We searched for the share of S replaced by Se at which the Poisson's ratio of SnS2 (Fd-3m) equals 0.2561 to within 0.0005. All runs used PET-MAD-S 1.6 as implemented in UPET. The calculations are limited to 0, 25, 50, 87.5 and 100 %.

The initial run at 0 % resulted in 0.2486. The search began at an extreme setting. That run gave a value below the target. All remaining candidates therefore lie on one side. The next run, at 50 %, gives 0.2550. A further step in the same direction, to 87.5 %, gave 0.2574. The search ends without a suitable setting. The neighbouring settings 50 % and 87.5 % bracket the target of 0.2561. Both results lie outside the tolerance. The nearer result is 0.2550, obtained at 50 %. Linear interpolation places the target at about 67 %.